Find the pressure for which the lattice parameter c of SrCeCuO4 (I4mm) equals 12.5610 Å, within 0.0300 Å. The calculations use SevenNet-0 and run in SevenNet. Only the following settings can be computed: 0, 5, 10 and 15 GPa.

At 0 GPa, the first calculation gives 13.1382 Å. The value so far is too high. We know that pressure usually shortens the lattice parameters. So the next setting is 10 GPa, on the side this points to. It gives 12.7072 Å.

A straight line through the last two runs reaches the target at about 13.4 GPa. The nearest setting available is 15 GPa. It gives 12.5681 Å. With 12.5681 Å, the run at 15 GPa meets the target. The search is over after three runs.